For Cu3TeS3Cl (R3m), we look for the share of Cu replaced by Ag that brings the mean nearest-neighbour distance to 2.3744 Å, allowing a deviation of 0.0060 Å, and we do so by running PBE calculations in VASP. The calculations, however, can be carried out only at 0, 33.3, 66.7 and 100 %, so any answer has to come from among these settings.

The first run, at 0 %, gives 2.3321 Å. A value that is too low at an end of the range tells us which way to go, since settings exist on one side only. The next step is 33.3 %, and this run gives 2.3588 Å.

If we draw a straight line through the last two results, it meets the target at roughly 53 %. We therefore run at 66.7 %, the closest setting available, and obtain 2.3877 Å. Between the neighbouring settings 33.3 % and 66.7 % the result passes through the target of 2.3744 Å, but neither of them lands within the tolerance. The best we can offer is 66.7 %, at 2.3877 Å. A straight line through the two results suggests that the target corresponds to roughly 51 %.